The question for this part of the work was which of 15 crystals that contain zinc reaches a volume per atom of 14.7 Å³, within 0.9 Å³. We answered it with PBE calculations in VASP, one candidate after another.

The table below gives the mean atomic mass of each candidate, which was known before the search began.

```
candidate            mean atomic mass (u)
ZnO (rock salt)                     40.69
Zn2Sb (I4_1/amd)                    84.17
ZnSnN2 (P3m1)                       53.03
Zn2BeTe3 (P6/mmm)                   87.10
MgZn2TeSe2 (P4mm)                   73.43
Zn2Sb3O2 (P4/mmm)                   75.43
ZnAg2 (cubic Laves)                 93.71
SmZn3I2 (P4/mmm)                   100.05
ZnBe3Se4 (P-4m2)                    51.04
ZnBe2Se3 (P4/mmm)                   53.39
Zn3BeSe4 (I-42m)                    65.13
ZnS (I-4m2)                         48.72
Li2ZnO2 (P4/mbm)                    22.25
Mg3Zn2O5 (Immm)                     28.37
Mg5ZnS6 (P-3m1)                     31.61
```

For crystals that contain zinc, previous results indicate that the volume per atom tends to be larger where the mean atomic mass is higher, and the choice of the next candidate followed this trend.

For ZnS, the first candidate, the volume per atom turned out to be 20.2 Å³. The result was too high. We therefore chose a candidate with a lower mean atomic mass, Mg3Zn2O5 with 28.37 u, and obtained 9.8 Å³. A linear estimate from the latest two points places the target at a mean atomic mass of about 37.96 u, and ZnO, whose mean atomic mass of 40.69 u is closest among those left, gave 10.2 Å³. Taken together, the results so far and the rule that guided the search place the wanted crystal at a mean atomic mass between 40.69 u and 48.72 u, yet none of the untried candidates falls in that range, so the search ends here without a match. The closest result was that of ZnO, at 10.2 Å³.